Among 12 crystals that contain boron, one is sought whose effective hole mass is 0.907 mₑ within 0.090 mₑ. Calculations with PBE in GPAW are run on one candidate after another. From earlier calculations, we already know the band gap of every candidate. The table lists them.

```
candidate       structure  band gap (eV)
Ba3CaMg2B3O9F3         R3          3.986
Y2Al5BN8             P3m1          1.564
In2BAsP2             Imm2          0.298
GaB3As4             P-43m          0.423
InB3N4              P-6m2          0.412
Al2GaB3P3N3          P31m          1.040
InBN2               P-4m2          0.717
B2PN                   Cm          1.943
YAl3B2N6             P3m1          2.318
Ba3Mg2ZnB3O9F3         R3          3.996
Li3AgB4C4            P2/m          0.507
LuScB2O6              R-3          4.393
```

We can use a trend seen before in crystals that contain boron: a larger band gap mostly comes with a larger effective hole mass. It points to the next candidate.

Candidate one is Al2GaB3P3N3, which gives 0.408 mₑ.

The value falls short, so we pick Y2Al5BN8, with a larger band gap of 1.564 eV. Its result is 0.911 mₑ.

This crystal meets the target, and we stop.